# Controlling the band gap of GaN (wurtzite) by biaxial strain in the (0001) plane

For GaN (wurtzite), we seek the biaxial strain in the (0001) plane at which the band gap comes to 1.736 eV within 0.010 eV, using PBEsol calculations in Elk. Structural relaxation preceded these calculations and used PBE. Calculations are available only at -1.5, -0.75, 0, +0.75 and +1.5 %, so the answer must be chosen from these settings.

Starting at 0 % gives 1.668 eV. The value is below the target. As a single point gives no direction, the next run is at +1.5 %, which yields 1.498 eV.

A straight line through the last two runs reaches the target near -0.60 %. The nearest available setting, -0.75 %, gives 1.703 eV. A further step in the same direction, to -1.5 %, gives 1.731 eV, the last one having fallen short of the target. With 1.731 eV at -1.5 %, the target of 1.736 eV is met after four runs.